To find the strain along a shortest lattice vector under uniaxial stress at which the ionisation energy of GeS (single layer) comes to 5.098 eV (within 0.004 eV), I did a series of PBE calculations with VASP. Runs are possible at -1.5, -0.75, 0, +0.75 and +1.5 % and at no setting in between.

First I tried 0 % and got 5.120 eV. Since the value was too high and a single run gives no direction, I tried −1.5 % next and got 5.141 eV. The last two runs, joined by a straight line, point to roughly +1.57 %. I used +1.5 %, the closest available, and it gave 5.060 eV. The target lies between the results at 0 % and +1.5 %, so I tried +0.75 %, which lies between them. It gave 5.101 eV. With that, the target of 5.098 eV is met within the tolerance, and the search is done.